Suppose we want a crystal with a density of states near the Fermi level of 1.04 states/eV per atom, give or take 0.03 states/eV per atom, among 11 films that contain tantalum. We calculate the density of states near the Fermi level of the candidates one by one with PBE, using VASP.

Before starting, it helps to look at the mean nearest-neighbour distance of the candidates, which earlier calculations have already provided.

| candidate | crystal structure | film | mean nearest-neighbour distance (Å) |
|---|---|---|---|
| TaWSi4(100) | Cmmm | 6.9 Å | 2.581 |
| TiTa(110) | CsCl type | 11.6 Å | 2.738 |
| TaC(110) | – | 10 Å, Ta at the surface | 2.173 |
| TaWO4(010) | Cmmm | 3.6 Å | 1.984 |
| Ta2Nb2CN3(11-20) | P3m1 | 4.5 Å | 2.101 |
| TaNbAsP(010) | Imm2 | 6.9 Å | 2.519 |
| HfTa2C3(001) | Immm | 9.6 Å | 2.212 |
| Ta2NbC3(010) | Immm | 6.7 Å | 2.165 |
| Ta2Nb2PN3(010) | – | 12 Å, P at the surface | 2.083 |
| Ta4N5(001) | I4/m | 8.6 Å | 2.072 |
| TiTaNbC3(010) | Imm2 | 8.9 Å | 2.131 |

A useful guide here comes from earlier results for films that contain tantalum. In these, a larger mean nearest-neighbour distance is mostly found together with a higher density of states near the Fermi level, and we chose candidates accordingly.

Our first choice is TiTa(110), with a calculated density of states near the Fermi level of 1.83 states/eV per atom. Since we are above the target, we look for a smaller mean nearest-neighbour distance. For HfTa2C3(001) it is 2.212 Å, and the result is 0.36 states/eV per atom. Drawing a straight line through the last two results, we expect the target near a mean nearest-neighbour distance of 2.455 Å. The closest remaining candidate is TaNbAsP(010) (2.519 Å), which yields 0.53 states/eV per atom. That is too low. The next candidate should have a larger mean nearest-neighbour distance, so we choose TaWSi4(100), with 2.581 Å, and obtain 0.72 states/eV per atom. After four runs, the search ends without a match. The results so far and the rule that guided the search indicate that the crystal we want should have a mean nearest-neighbour distance between 2.581 Å and 2.738 Å. None of the candidates left untried falls in that range, however. The closest result came from TaWSi4(100), at 0.72 states/eV per atom.